Problem: from 11 crystals of space group I4_1/amd, find a crystal with a maximum atomic spin moment of 3.8 μB (tolerance 0.2 μB). The maximum atomic spin moment is computed with PBE+U in VASP for one candidate at a time.

Earlier calculations have already determined the volume per atom of each candidate. These values are listed here.

```
candidate   volume per atom (Å³)
V2AsO5                      12.8
GdCo9As2                    12.7
CdFe2O4                     12.3
EuCo9Sn2                    14.4
GdVO4                       14.3
FeRh2O4                     11.7
MnCr2O4                     11.3
Fe2HgO4                     12.6
GdNiCu8Ge2                  14.0
EuAg2O2                     17.3
Co2Tc2O7                    11.3
```

Earlier results for crystals of space group I4_1/amd show that those with a larger volume per atom mostly have a larger maximum atomic spin moment. This guides the choice of candidates. The first candidate is Fe2HgO4. Its maximum atomic spin moment comes out as 4.3 μB. The value is too high. Moving to a smaller volume per atom, we calculate CdFe2O4, whose volume per atom is 12.3 Å³, and obtain 4.3 μB. This is too high, so a crystal with a smaller volume per atom is taken next: FeRh2O4, with 11.7 Å³. It gives 3.7 μB. Since this value is within the tolerance of the target, the crystal is the one sought, found after three runs.